For Ba2ZrPbO6 (P4/mmm), which strain along [001] under uniaxial stress brings the band gap to 0.93 eV, give or take 0.02 eV? We find out by running r2SCAN in the unnamed plane-wave code. Keep in mind that the runs are limited to -1, 0, +1 and +2 %.

The first run, at -1 %, gives 0.98 eV. We started at the edge of the range and landed too high. From here the search can only go one way, so we try 0 %. This gives 0.87 eV. So the search ends without a match. Between -1 % and 0 % the result crosses 0.93 eV, yet both results miss the tolerance. We report -1 %, which gives 0.98 eV, as the closest. A linear estimate puts the target at about -0.5 %.